## A search among crystals of three elements for a chosen minimum direct gap

We search 9 crystals of three elements for a crystal whose minimum direct gap is 2.24 eV to within 0.06 eV. Each candidate is calculated separately with HSE06, using VASP. Before these calculations, all structures were relaxed with a different method, LDA.

The mean atomic mass of each candidate is already known and is listed below.

```
candidate,structure,mean atomic mass (u)
CeSeO,half-Heusler,78.4
LiZnP,half-Heusler,34.4
Li8GeO6,P6_3cm,14.9
SnClF,P6_3/mmc,57.7
HfPtGe,half-Heusler,148.7
ScInN2,P4/mmm,46.9
Ge5Te4S,Cm,90.6
CdZnS2,P-4m2,60.5
Pb4Se3S,Imm2,137.2
```

Among crystals of three elements, a higher mean atomic mass has mostly gone with a smaller minimum direct gap in earlier results. This guides which candidate to try next. The search begins with SnClF, for which the minimum direct gap is 3.14 eV. This is too high, so we move to a crystal with a higher mean atomic mass: CeSeO, with 78.4 u. It gives 2.25 eV. That is within the tolerance, so the search ends with this crystal.